This page tracks a search for the strain along [0001] under uniaxial stress that brings the static permittivity of MgZnO2 (R-3m) to 15.6 within 0.1, with each run done in the unnamed plane-wave code at the PBE+U+D3(BJ)-ATM level. Runs are only possible at the following settings: -2.25, -1.5, -0.75 and 0 %.

At 0 %, the first calculation yields 16.5. The first run used the setting at the very end of the range, and its result came out too high. That leaves only the settings on one side of it, so the next run used −0.75 %, which gave 16.2.

A linear estimate based on the last two runs suggests about −2.25 %, so the next run is at −2.25 %, which comes out at 15.6. This lies within the tolerance of the target, so the search ends here, after three runs.